This search uses PBE+D3(BJ) in GPAW to calculate the band gap of 13 crystals that contain phosphorus, one at a time, until one comes to 1.083 eV within 0.060 eV. For the record, PBEsol was used to relax the crystal structures before these values were calculated. Each candidate's mean atomic mass is already available. Here they are.

| candidate | structure | mean atomic mass (u) |
|---|---|---|
| Ga2AsP | C2/m | 61 |
| Mg2PCl | P-6m2 | 29 |
| AlGa2Sb2P | I-4m2 | 73 |
| In4SbAs2P | Pmm2 | 95 |
| Li2Zn2AsP | P-4m2 | 42 |
| Al3Ga3As2P4 | Cm | 47 |
| AlPO4 | P2_1 | 20 |
| GaTlAsP | P3m1 | 95 |
| Ag3PS4 | Pmn2_1 | 60 |
| LiCu4As2P | P4/mmm | 55 |
| AlGa7As5P3 | Cm | 61 |
| Ga2InP3 | I-4m2 | 58 |
| Al4GaInP6 | P3m1 | 40 |

Earlier results for crystals that contain phosphorus show that those with a higher mean atomic mass mostly have a smaller band gap, which helps guide the choice.

The first candidate is Ga2InP3, with a band gap of 1.293 eV. Above target. Next is Ga2AsP, chosen for its higher mean atomic mass (61 u), and it gives 0.427 eV. Since the value falls short, we turn to Ag3PS4, with a lower mean atomic mass of 60 u. The result is 1.087 eV. That matches 1.083 eV closely enough, so this crystal is the one.